Question: which pressure gives BaSrZr2S6 (P-6m2) a mean nearest-neighbour distance of 2.696 Å, to within 0.003 Å? Runs with VASP 6.6.1 at the PBE level settle it. The possible settings are 0, 2, 4 and 8 GPa, and no others.

At 0 GPa, the starting value is 2.733 Å. Because pressure usually brings the atoms closer together, a result that is too high points to 4 GPa. That run gives 2.694 Å. The result is within tolerance, which ends the search after two runs.